On the share of Ge replaced by C required for a given shear modulus of Si5Ge6Pb (Cm)

Calculations with PET-MAD-S 1.6, performed in UPET, are used to determine the share of Ge replaced by C at which Si5Ge6Pb (Cm) attains a shear modulus of 62 GPa, to within 2 GPa. The set of settings at which calculations were possible is limited to 33.3, 50, 83.3 and 100 %.

At 83.3 %, the initial run yields 106 GPa. The value lies above the target. To establish the direction in which to proceed, a second run is made at 50 %, with the result 61 GPa. The result is therefore within the tolerance, and the search concludes.